### Searching crystals of space group P3m1 for a target density

Here the question is which of 14 crystals of space group P3m1 gives a density of 5.921 g/cm³. A deviation of 0.100 g/cm³ is allowed. The density is calculated candidate by candidate, using PBEsol+U in VASP 6.6.1.

The mean atomic mass is already available for all candidates. The table gives it.

```
candidate   mean atomic mass (u)
MgZn5S6                     45.3
LiCrAsCl                    42.3
Zn2SeS                      60.4
HgPbS2                     118.0
Zn2TeSe                     84.3
Mg2ZnCdTe4                  92.1
Mg2SeS                      39.9
BeCd3Se2S2                  71.0
Cd2SeS                      84.0
Cd3HgSe2S2                  95.0
LiCrAsBr                    53.4
ZnCdSeS                     72.2
Mg2ZnCdO4                   36.3
Hg2SeS                     128.1
```

For crystals of space group P3m1, earlier results link two properties. When the mean atomic mass is higher, the density is mostly higher. The search follows this trend.

HgPbS2 is calculated first. The result is 6.616 g/cm³. Too high. The next candidate needs a lower mean atomic mass. That is Cd3HgSe2S2, at 95.0 u. Its result is 5.904 g/cm³. The search ends here. This crystal is the one sought.